## Searching single layers for a chosen electron affinity

Our goal is an electron affinity of 5.86 eV, within 0.10 eV, among 15 single layers. We compute the electron affinity of one candidate after another with PBE in CP2K. From earlier calculations, each candidate has the following band gap:

```json
[
  {"candidate": "GaN", "band gap (eV)": 2.106},
  {"candidate": "GeSnSb4Te8", "band gap (eV)": 0.527},
  {"candidate": "GeSnS4", "band gap (eV)": 0.987},
  {"candidate": "CrClO", "band gap (eV)": 0.855},
  {"candidate": "P2O3", "band gap (eV)": 3.932},
  {"candidate": "CdSiCl6", "band gap (eV)": 3.661},
  {"candidate": "CdSnCl6", "band gap (eV)": 2.706},
  {"candidate": "MoS3", "band gap (eV)": 1.077},
  {"candidate": "FeCl3", "band gap (eV)": 0.650},
  {"candidate": "BiSb3Te4S2", "band gap (eV)": 0.766},
  {"candidate": "Hf3TeSe2S3", "band gap (eV)": 0.704},
  {"candidate": "CdGeCl6", "band gap (eV)": 2.414},
  {"candidate": "MgSc2Se4", "band gap (eV)": 1.495},
  {"candidate": "Cd2I2BrCl", "band gap (eV)": 2.534},
  {"candidate": "MoSnS4", "band gap (eV)": 0.000}
]
```

Among single layers, a larger band gap mostly goes with a smaller electron affinity, according to earlier results. This guides our next pick.

The first candidate is CdSiCl6. It gives 4.00 eV. Since the value lies below the target, we move to a smaller band gap and take MgSc2Se4, at 1.495 eV. It yields 4.22 eV. We need a higher value, so we choose MoSnS4, with a smaller band gap of 0.000 eV. Its result is 5.82 eV. With this crystal the search is complete after three runs, since it is the one we are looking for.